## Setting the volume per atom of MgTe (rock salt) by variation of biaxial strain in the (001) plane

This entry records a search for the biaxial strain in the (001) plane at which MgTe (rock salt) has a volume per atom of 25.76 Å³, to within 0.03 Å³. All runs use PBEsol in VASP 6.6.1. No settings other than 0, +0.5, +1 and +1.5 % could be computed in this series.

Starting at +0.5 %, the calculation yielded 25.94 Å³.

The present result is too high, and because stretching a crystal usually gives it more volume, the appropriate side of the range is clear. The next run, at 0 %, returned 25.75 Å³.

The target is thus met within the tolerance, and the search concludes.